Question: which biaxial strain in the (001) plane gives AlIr (CsCl type) a maximum zone-centre phonon frequency without LO shift of 288.7 cm⁻¹, within 0.5 cm⁻¹? It is answered by runs with PET-OMat-S in UPET. At settings other than -1.5, -1, -0.5 and 0 %, no runs are possible.

To begin, 0 % is tried, giving 278.9 cm⁻¹. Result of the first run: too low, at an extreme setting. That leaves the settings on one side only. Next: −1 %, which gives 285.8 cm⁻¹. Next comes −1.5 %, the available setting nearest to −1.42 %, where a straight line through the last two runs reaches the target. It gives 288.9 cm⁻¹. That result is close enough to the target of 288.7 cm⁻¹, and the search stops after three runs.